## Finding the share of As replaced by P that gives AlGaIn4As6 (Cm) a chosen longitudinal speed of sound

I want to find the share of As replaced by P at which AlGaIn4As6 (Cm) has a longitudinal speed of sound of 4.303 km/s, within 0.030 km/s. For this I use PET-OMAD-S in UPET. Runs are possible at 0, 16.7, 66.7, 83.3 and 100 %, and at no other settings.

At 100 % I obtain 5.156 km/s.
My first run used a setting at one end of the range, and the value came out too high. That leaves settings on one side only, so I try 66.7 % next, which gives 4.794 km/s.
A linear estimate based on the last two runs points to about 22 %. At 16.7 %, the nearest available setting, the result is 4.370 km/s.
That moved in the right direction, though not far enough. The next run is at 0 %, further on, and gives 4.215 km/s.
Between 0 % and 16.7 % there is no further setting to try, and the target 4.303 km/s lies between their results. Neither result is within the tolerance. I take 16.7 % as the closest, giving 4.370 km/s, and estimate by a straight line that 9 % would hit the target.